## Which of the crystals of space group I-4m2 has the wanted band gap

Among 11 crystals of space group I-4m2, a crystal with a band gap of 6.425 eV, within 0.100 eV, is sought. Each band gap comes from an HSE06 calculation in VASP, done one candidate after another. PBEsol was used beforehand to relax the crystal structures.

Each candidate's mean atomic mass is known beforehand and shown in the table below.

\begin{tabular}{lr}
\hline
candidate & mean atomic mass (u) \\
\hline
Cu2AgI3 & 102.61 \\
HfTiSi2O8 & 34.21 \\
Al2GaSb2As & 73.69 \\
YScP2O8 & 26.98 \\
Al8Sb4AsP3 & 54.42 \\
Ga3SbP2 & 65.48 \\
Al2GaAsP2 & 43.43 \\
Al2InSb2As & 81.20 \\
Al2BSb2As & 63.87 \\
TiSiSn2O8 & 36.78 \\
SiGe5 & 65.21 \\
\hline
\end{tabular}

For crystals of space group I-4m2, earlier results indicate that the band gap is mostly smaller where the mean atomic mass is higher, which informs the choice of candidate.

SiGe5 is the first candidate. Its band gap is 0.988 eV. Since the result is too low, HfTiSi2O8 is chosen for its lower mean atomic mass (34.21 u). It gives 4.242 eV. Too low. Next comes YScP2O8, whose mean atomic mass is lower at 26.98 u, and it gives 6.428 eV. That value lies within the tolerance, and the search among crystals ends here after three runs.